Among 11 crystals of space group P-43m that contain arsenic, we are looking for an effective electron mass of 0.05 mₑ, within 0.01 mₑ, calculating one candidate after another with PBEsol in VASP 6.6.1. Here is the band gap of every candidate, as found in earlier calculations.

```
candidate    band gap (eV)
B4As3P                 1.1
Al4AsP3                1.1
Al4As3P                1.2
Ga4AsP3                1.2
Li4Zn3CdAs4            0.5
Li4MgZn3As4            0.8
Al4Sb3As               0.7
Al4SbAs3               0.6
In4AsP3                0.3
B4AsP3                 1.0
Li4Mg4As3P             1.2
```

Previous calculations on crystals of space group P-43m that contain arsenic show a pattern: where the band gap is larger, the effective electron mass is mostly larger as well. This steers our choice.

Starting with Al4AsP3, we get an effective electron mass of 0.29 mₑ. That is too high, so we moved to a crystal with a smaller band gap: Li4Zn3CdAs4, at 0.5 eV. It gives 0.04 mₑ. This is the one we were looking for, found after two runs.